Tuning the biaxial strain in the (0001) plane to reach a chosen volume per atom for ReMoSn2S8 (P3m1)

Using PBE+D3(BJ) in VASP 6.6.1, we searched for the biaxial strain in the (0001) plane at which the volume per atom of ReMoSn2S8 (P3m1) equalled 20.072 Å³ within 0.070 Å³. Calculations were limited to the settings -1.5, 0, +1.5 and +3 %.

The first run, at -1.5 %, gave 19.094 Å³. The result so far was too low. Since stretching a crystal usually gives it more volume, the next run used +1.5 %, which gave 20.067 Å³. The value was within the tolerance of the target, which ended the search.